# Exercise: choosing from crystals that contain ruthenium by formation energy

We searched among 11 crystals that contain ruthenium for one with a formation energy of −0.709 eV/atom, within 0.040 eV/atom, calculating the formation energy of one candidate at a time with r2SCAN in the unnamed code. For every candidate, the mean atomic mass had been known beforehand. The table below gave it.

```
candidate              mean atomic mass (u)
RuSe2 (rutile)                           86
PdRuGe (half-Heusler)                    93
TiAlRu2 (P4/mmm)                         69
RuO2 (Pa-3)                              44
Al4RuOs (Pmc2_1)                         67
TaNbRuW (F-43m)                         140
Ba2NaRuO6 (Fm-3m)                        49
TaCo2Ru (P4/mmm)                        100
ZrRu6Si3Ge3 (P-6m2)                      77
Al2Ru (Cmcm)                             52
RuGe (CsCl type)                         87
```

For crystals that contain ruthenium, earlier results indicated that a higher mean atomic mass mostly went with a higher formation energy. We used this to choose among the candidates.

For the first candidate, TaNbRuW, the calculation gave −0.127 eV/atom. The last value exceeded the target, so PdRuGe, with its lower mean atomic mass of 93 u, was calculated next, giving −0.156 eV/atom. Being too high, the result led to the choice of Al4RuOs, a crystal with a lower mean atomic mass of 67 u, which yielded −0.588 eV/atom. Drawing a straight line through the last two results, we estimated that the target lay at a mean atomic mass of about 60 u. The closest remaining candidate was Al2Ru (52 u), which gave −0.688 eV/atom. The result was within the tolerance of the target, which identified this crystal as the one sought.